For Cr5Te8 (P-3m1), the task is to find the biaxial strain in the (0001) plane at which the strain normal to the plane equals 2.937 % to within 0.200 %. The runs below are PET-OMat-S calculations done in UPET 0.3.1. The set of allowed settings is limited to -2, -1, +1 and +2 %.

As a starting point, we take -1 %. The result is 1.068 %.

At this point the value is too low. It is known that a crystal that is stretched in a plane usually gets thinner across it, so the search moves to -2 %. The result there is 2.814 %. This is within the tolerance, so the search ends after two runs.